# Tuning the electron affinity of InP (zinc blende) by thickness of a film with (110) faces

The aim was to find the thickness of a film with (110) faces at which the electron affinity of InP (zinc blende) came to 3.977 eV, within 0.030 eV. The runs used PBEsol in GPAW 26.7.0. Only a fixed set of settings was available for the simulations: 4.2, 8.4, 12.5 and 16.7 Å.

The initial run was made at 12.5 Å and gave 4.114 eV. That was too high, and a single run could not show which way to go, so a second run followed at 8.4 Å. It gave 3.977 eV. This matched 3.977 eV closely enough, and the search was complete.